This search targets a substitution energy of 2.688 eV (within 0.200 eV) among 12 point defects in crystals that contain scandium. I calculate candidates one by one with PBEsol in the unnamed plane-wave code. I start from the change in volume per atom values of the candidates, known from earlier calculations and collected in the following table.

```
candidate	crystal structure	defect	change in volume (%)
BaScIO2	Cmcm	Te-doped, cell of 30 atoms	0.3
Sc3Ga2InN6	Cm	Pb-doped, cell of 48 atoms	1.3
Sc2BiP	P6_3/mmc	Sb-doped, cell of 32 atoms	-0.4
ScCuSi	P-62m	Hf-doped, cell of 27 atoms	-0.3
YSc3AlN5	Cm	Mg-doped, cell of 30 atoms	-0.3
Sc4Ir7Si6	Im-3m	Ti-doped, cell of 34 atoms	-0.6
ScInCu	P6_3/mmc	Hf-doped, cell of 36 atoms	-0.2
ScAl3O6	R3	N-doped, cell of 40 atoms	0.6
Sc2C	CdI2 type	Ta-doped, cell of 27 atoms	-2.1
ScVO4	I4_1/amd	Se-doped, cell of 36 atoms	4.1
SrSc2O4	Cmcm	Lu-doped, cell of 42 atoms	1.0
Mg2Sc6O	Fm-3m	Li-doped, cell of 36 atoms	-0.3
```

Since earlier results for point defects in crystals that contain scandium mostly pair a larger change in volume per atom with a higher substitution energy, I use the change in volume per atom to pick which candidate to try. For the first candidate, Sb-doped Sc2BiP, the calculation gives -0.401 eV. The result falls short of the target. I therefore choose Pb-doped Sc3Ga2InN6, whose change in volume per atom is larger at 1.3 %, and obtain 2.721 eV. I therefore take this crystal as the one I was looking for, since its result meets the target within the tolerance. In total I made two runs.